This section determines, by CHGNet 0.3.0 calculations in the chgnet package, the biaxial strain in the (001) plane for which the density of NaInO (P4/mmm) is 4.737 g/cm³, within 0.020 g/cm³. No settings other than -1.5, -0.75, 0, +0.75 and +1.5 % are accessible to calculation.

The first run, at 0 %, gives 4.808 g/cm³. At this stage the result was too high. It is known that stretching a crystal usually lowers its density. Accordingly, the search moved to +1.5 %, where the calculated value was 4.686 g/cm³. The straight line through the two most recent points crosses the target at about +0.87 %. A run at +0.75 %, the nearest available setting, gives 4.748 g/cm³. As this is within the tolerance of the target value, no further runs were made. The search required three runs.

A complete list of the runs, in the order in which they were made, is given in the table below.

| strain (%) | density (g/cm³) |
|---|---|
| 0 | 4.808 |
| 1.5 | 4.686 |
| 0.75 | 4.748 |